This section seeks the strain along [110] under uniaxial stress that brings the density of LaAlO3 (cubic perovskite) to 6.659 g/cm³ within 0.006 g/cm³, using a series of LDA calculations in Quantum ESPRESSO 7.5. The set of settings at which calculations were possible is limited to 0, +1, +2 and +3 %.

The starting point is 0 %, for which the calculation returns 6.773 g/cm³. The value obtained so far is too high. Since stretching a crystal usually lowers its density, the next run uses +1 %, which gives 6.734 g/cm³. The last two results, joined by a straight line, indicate a setting of about +2.9 %. The next run uses the closest available value, +3 %, and gives 6.657 g/cm³. This lies within the tolerance around the target of 6.659 g/cm³, and the search ends after three runs.

The complete sequence of runs is given in the table that follows, beginning with the earliest.

| strain (%) | density (g/cm³) |
|---|---|
| 0 | 6.773 |
| 1 | 6.734 |
| 3 | 6.657 |